Screening crystals that contain tungsten for a set value of minimum direct gap

Which of 11 crystals that contain tungsten has a minimum direct gap of 1.1 eV, within 0.1 eV? We calculate the minimum direct gap for one candidate at a time, with r2SCAN+rVV10 in the unnamed code.

Earlier calculations give the following volume per atom for the candidates:

```
candidate         volume per atom (Å³)
W2TeSe3 (P3m1)                    21.8
W3Te5S (Cm)                       24.8
Cr3WO12 (Pm)                      11.7
WMoO6 (Pmn2_1)                    12.3
W3MoTe8 (P-6m2)                   25.7
WMoTeS3 (P2_1/m)                  20.2
WPbO4 (I4_1/a)                    14.8
W4S3O5 (Cm)                       14.7
WMoO4 (P-6m2)                     11.3
WMo3Te5S3 (Cm)                    22.9
WO2 (P6_3/mmc)                    11.3
```

The choice is guided by earlier results for crystals that contain tungsten: there, a larger volume per atom mostly means a smaller minimum direct gap. The first calculation, for WMoO6, gives 2.7 eV. Since the value is too high, we pick WMo3Te5S3, whose volume per atom is larger at 22.9 Å³. The result is 0.8 eV. Linear estimate from the last two results: volume per atom about 21.2 Å³. Nearest remaining: W2TeSe3, with 21.8 Å³, giving 1.2 eV. This crystal fits the target within tolerance, so the search stops here.